Which of 10 films with (0001) faces has a density of states near the Fermi level of 0.79 states/eV per atom, within 0.05 states/eV per atom? The density of states near the Fermi level is calculated for one candidate at a time, with LDA in Quantum ESPRESSO. The mean nearest-neighbour distance of every candidate is known from earlier calculations. We list them below.

```json
[
  {"candidate": "LaY(0001)", "crystal structure": "–", "film": "12 Å, Y at the surface", "mean nearest-neighbour distance (Å)": 3.38},
  {"candidate": "Ti2O3(0001)", "crystal structure": "R-3c", "film": "9.2 Å", "mean nearest-neighbour distance (Å)": 1.91},
  {"candidate": "Ti(0001)", "crystal structure": "hcp", "film": "6.8 Å", "mean nearest-neighbour distance (Å)": 2.73},
  {"candidate": "La(0001)", "crystal structure": "–", "film": "12 Å, La at the surface", "mean nearest-neighbour distance (Å)": 3.49},
  {"candidate": "Ru(0001)", "crystal structure": "hcp", "film": "6.4 Å", "mean nearest-neighbour distance (Å)": 2.56},
  {"candidate": "LiHg3(0001)", "crystal structure": "P6_3/mmc", "film": "9.4 Å", "mean nearest-neighbour distance (Å)": 2.93},
  {"candidate": "AlCoW(0001)", "crystal structure": "P3_112", "film": "6.4 Å", "mean nearest-neighbour distance (Å)": 2.43},
  {"candidate": "LaY2(0001)", "crystal structure": "–", "film": "9 Å, Y at the surface", "mean nearest-neighbour distance (Å)": 3.44},
  {"candidate": "MnW3(0001)", "crystal structure": "R-3m", "film": "5.3 Å", "mean nearest-neighbour distance (Å)": 2.44},
  {"candidate": "Ru3Mo(0001)", "crystal structure": "P6_3/mmc", "film": "10.7 Å", "mean nearest-neighbour distance (Å)": 2.57}
]
```

Among films with (0001) faces, a larger mean nearest-neighbour distance mostly goes with a higher density of states near the Fermi level. This follows from earlier results and guides the search. LaY2(0001) is the first candidate. It gives 2.29 states/eV per atom. Too high. A crystal with a smaller mean nearest-neighbour distance is next. AlCoW(0001) has 2.43 Å and gives 0.59 states/eV per atom. A straight line through the last two results puts the target at a mean nearest-neighbour distance of about 2.55 Å. Of the candidates left, Ru(0001) comes nearest, with 2.56 Å. It gives 0.89 states/eV per atom. The result is above the target. The next choice is MnW3(0001), with a smaller mean nearest-neighbour distance of 2.44 Å. It gives 0.85 states/eV per atom. The search ends without a match. From the results so far and the search rule, the wanted crystal should have a mean nearest-neighbour distance between 2.43 Å and 2.44 Å. No untried candidate lies in that range. The closest result was that of MnW3(0001), at 0.85 states/eV per atom.